I wanted to find the biaxial strain in the (001) plane at which Li2ZnSnSe4 (I-4) has a density of 4.241 g/cm³ (tolerance 0.006 g/cm³), so I ran UPET with PET-MAD-S 1.6 at several settings. Of all the settings, only -1, 0, +1 and +2 % are open to me for runs.

The first calculation was at −1 %. It came out at 4.333 g/cm³. The value so far was too high. Since stretching a crystal usually lowers its density, I knew which side to go to, and the next run at +1 % gave 4.261 g/cm³.

From a linear estimate based on the last two results, the target should lie near +1.6 %. I ran the closest available setting, +2 %, and got 4.229 g/cm³. I could not find a setting within the tolerance. The target, 4.241 g/cm³, lies between what I got for +1 % and for +2 %, which are next to each other in the list. +2 % is closer, with 4.229 g/cm³, and linear interpolation suggests the target would be reached near +1.6 %.